The biaxial strain in the (001) plane at which the density of CuF2 (P4_2/mnm) reaches 5.102 g/cm³, within 0.010 g/cm³, is determined from calculations with PBEsol in the unnamed plane-wave code. The settings accessible to the calculations are restricted to -2.4, -1.2, 0, +1.2 and +2.4 %.

The search is started at 0 %, which yields 5.020 g/cm³. The last value was found to be too low. This points to the side of −2.4 %, because stretching a crystal usually lowers its density, and a value of 5.121 g/cm³ was obtained with that setting. As the results at −2.4 % and 0 % lie on opposite sides of the target, −1.2 % is tried next, yielding 5.072 g/cm³. Neither −2.4 % nor −1.2 % gives a result within the tolerance of the target, although these neighbouring settings bracket 5.102 g/cm³. The closest result is that of −2.4 %, 5.121 g/cm³. By linear interpolation, the target would be reached at about −1.9 %.